The task is to find which of 17 bismuth-doped crystals has a change in volume per atom of 6.04 %, within 0.20 %. The change in volume per atom is calculated for one candidate at a time, with SevenNet-0 in SevenNet 0.13.0. Each candidate already has a calculated distance to the site's neighbours. The values are as follows.

| candidate | crystal structure | defect | mean distance to neighbours (Å) |
|---|---|---|---|
| Zn2TeSe | P-4m2 | Bi-doped, cell of 32 atoms | 2.69 |
| FeCu2SnS4 | Fmm2 | Bi-doped, cell of 32 atoms | 2.66 |
| SnPb4Te2Se3 | Cm | Bi-doped, cell of 30 atoms | 3.25 |
| HfSiGeSnO8 | Imm2 | Bi-doped, cell of 48 atoms | 2.23 |
| Zn3TeSeS | P3m1 | Bi-doped, cell of 36 atoms | 2.69 |
| MgCdSn2O6 | R3 | Bi-doped, cell of 40 atoms | 2.28 |
| CaCu2O3 | Pmmn | Bi-doped, cell of 48 atoms | 2.27 |
| Mo3Sn | Pm-3n | Bi-doped, cell of 32 atoms | 2.89 |
| Cd3TeSe2 | P3m1 | Bi-doped, cell of 24 atoms | 2.82 |
| Sn3Te2S | P-3m1 | Bi-doped, cell of 24 atoms | 3.19 |
| ZrHfO4 | P-4m2 | Bi-doped, cell of 24 atoms | 2.27 |
| Sc2ZnSnO6 | R3 | Bi-doped, cell of 40 atoms | 2.31 |
| TaNb5N6 | Cm | Bi-doped, cell of 36 atoms | 2.52 |
| Si2GeN4 | P2_1/m | Bi-doped, cell of 28 atoms | 2.08 |
| SiGe5Sn3C9 | P31m | Bi-doped, cell of 36 atoms | 2.21 |
| WSiC2 | P3m1 | Bi-doped, cell of 32 atoms | 2.25 |
| ZnHgTeSe | R3m | Bi-doped, cell of 28 atoms | 2.81 |

Earlier results cover bismuth-doped crystals. In them, a smaller change in volume per atom usually accompanies a larger distance to the site's neighbours. That trend guides which candidate comes next.

A first calculation for Bi-doped SiGe5Sn3C9 gives 0.83 %. That is too low. The next candidate has a smaller distance to the site's neighbours. It is Bi-doped Si2GeN4, with a distance to the site's neighbours of 2.08 Å. It gives 6.11 %. The match is found. The search ends here, after two runs.